# Finding the biaxial strain in the (0001) plane at which ZrHfWMo3 (R3m) reaches a target volume per atom

The question addressed here is the biaxial strain in the (0001) plane needed for the volume per atom of ZrHfWMo3 (R3m) to reach 18.9 Å³ within 0.1 Å³. It is answered by PET-OMat-S calculations run in UPET 0.3.1. Calculations are available only at -3, -1.5, 0, +1.5 and +3 %.

Beginning at 0 %, the calculation returns 18.3 Å³. So far the value is too low. It is known that stretching a crystal usually gives it more volume. The next run accordingly used +3 % and obtained 18.9 Å³. This satisfies the tolerance around the target 18.9 Å³, and the search concludes after two runs.